ZnSe (wurtzite): setting the maximum zone-centre vibration frequency by share of Zn replaced by Hg

Goal: find the share of Zn replaced by Hg at which the maximum zone-centre vibration frequency of ZnSe (wurtzite) reaches 174 cm⁻¹, within 2 cm⁻¹. Calculations with PET-OMat-S+D3(BJ) in UPET are used to answer this. We can run at 0, 25, 50, 75 and 100 %, with nothing in between.

The search starts at 25 %, which gives 218 cm⁻¹. That is too high, and one run does not show which way to move, so a second run goes at 50 %. It gives 208 cm⁻¹. That step went the right way but not far enough, so the next run goes further, to 75 %. It gives 193 cm⁻¹. Going further in the same direction, to 100 %, gives 175 cm⁻¹, since the last step did not go far enough. Close enough to 174 cm⁻¹. Done after four runs.